Here we search 10 sheets that contain selenium for a minimum direct gap of 1.38 eV, allowing 0.04 eV. The calculations use LDA in GPAW 26.7.0 and treat one candidate at a time. The following table gives the mean nearest-neighbour distance for each candidate, as obtained in earlier calculations.

| candidate | form | mean nearest-neighbour distance (Å) |
|---|---|---|
| SnBiSbSe4 | single layer | 2.846 |
| InSe | 2 layers | 2.614 |
| HfSeS | parallel, S over S | 2.551 |
| MoSe2 | turned 180°, Se over Se | 2.498 |
| GeSb2Te3Se | single layer | 2.873 |
| ScGe2SbSe5 | single layer | 2.701 |
| Pt4Te3SeS4 | single layer | 2.465 |
| ZrSn2Se6 | single layer | 2.665 |
| Bi2Te2Se | turned 180°, Te over Te | 3.012 |
| AlSe | 2 layers | 2.431 |

Earlier results for sheets that contain selenium show that those with a larger mean nearest-neighbour distance mostly have a smaller minimum direct gap. We use this to guide the choice of candidates. For GeSb2Te3Se, the first crystal we calculate, the minimum direct gap is 0.74 eV. The result is below the target. We therefore choose a candidate with a smaller mean nearest-neighbour distance, namely ZrSn2Se6 at 2.665 Å, and obtain 0.71 eV. The calculation for ZrSn2Se6 moved away from the target. This shows that the mean nearest-neighbour distance is not the only thing that counts, and we continue. Since the value is too low, the next candidate should have a smaller mean nearest-neighbour distance. We take AlSe, with 2.431 Å, which gives 2.42 eV. From a linear estimate based on the last two runs, the target should lie at a mean nearest-neighbour distance near 2.573 Å. The closest candidate left is HfSeS, with 2.551 Å. Its result is 1.38 eV. With this, the target of 1.38 eV is met, and the search among the crystals ends.